Finding the strain along [010] under uniaxial stress that gives ZrSi2O6 (C2) a chosen volume per atom

The aim is to find the strain along [010] under uniaxial stress giving ZrSi2O6 (C2) a volume per atom of 15.804 Å³, accurate to 0.030 Å³. Each run is a PBEsol calculation in GPAW 26.7.0. Any answer must be taken from the settings that can actually be run, which are 0, +1.2, +2.4 and +3.6 %.

Starting at 0 %, the result is 15.589 Å³. The value so far is too low. Since stretching a crystal usually gives it more volume, the next run moves to +2.4 %, which gives 15.992 Å³. From a straight line through the last two runs, the target should lie near +1.3 %. A run at +1.2 %, the nearest setting on offer, gives 15.790 Å³. That is within the tolerance, and the search is complete.